The task is to pick from 12 crystals that contain zinc the one whose minimum optical phonon frequency is 52.9 cm⁻¹, to within 4.0 cm⁻¹. Each candidate in turn is calculated with r2SCAN, using GPAW.

From earlier calculations, the candidates have these volumes per atom:

```
candidate             volume per atom (Å³)
MgZnTeSe (Pmm2)                       27.6
Mg3ZnTeSe2S (Amm2)                    26.1
HfZn2 (cubic Laves)                   16.1
ZnTe (P6_422)                         25.7
ZnCd2Te3 (I-4m2)                      32.7
ZnGeAs2 (I-42d)                       22.5
HgZnTe2 (R3m)                         31.8
ZnAl2S4 (spinel)                      17.9
Zn2SeS (P3m1)                         21.0
Zn3HgSe2S2 (P3m1)                     22.6
LiZnP (half-Heusler)                  15.5
ZnPbTeSe (R3m)                        33.7
```

For crystals that contain zinc, earlier results show that a larger volume per atom mostly goes with a lower minimum optical phonon frequency. This guides the choice. The first candidate is Zn2SeS. Its minimum optical phonon frequency comes out as 63.6 cm⁻¹. That is too high. So we take a crystal with a larger volume per atom: ZnGeAs2, at 22.5 Å³. It gives 75.5 cm⁻¹. With ZnGeAs2, the value moved away from the target. So the volume per atom does not settle the result by itself. We keep searching. We need to come down, so we choose ZnTe, whose volume per atom is larger, at 25.7 Å³. This gives 53.0 cm⁻¹. That matches the target of 52.9 cm⁻¹. The search ends here.